Finding the biaxial strain in the (110) plane at which MgCuBi (half-Heusler) reaches a set Fermi velocity

Goal: a Fermi velocity of 7.519 ×10⁵ m/s for MgCuBi (half-Heusler), within 0.020 ×10⁵ m/s, by adjusting the biaxial strain in the (110) plane. All runs use PBEsol in the unnamed code. Only the following settings can be used for a run: 0, +0.75, +1.5 and +2.25 %.

The first run, at +1.5 %, gives 7.554 ×10⁵ m/s.

This is too high. To learn which way to move, I run a second point at +2.25 %, which gives 7.465 ×10⁵ m/s.

The search ends without a match. The target of 7.519 ×10⁵ m/s lies between the results for +1.5 % and +2.25 %, two neighbouring settings, but neither result is within the tolerance. The closest is +1.5 %, with 7.554 ×10⁵ m/s. A straight line between the two results reaches the target at about +1.79 %.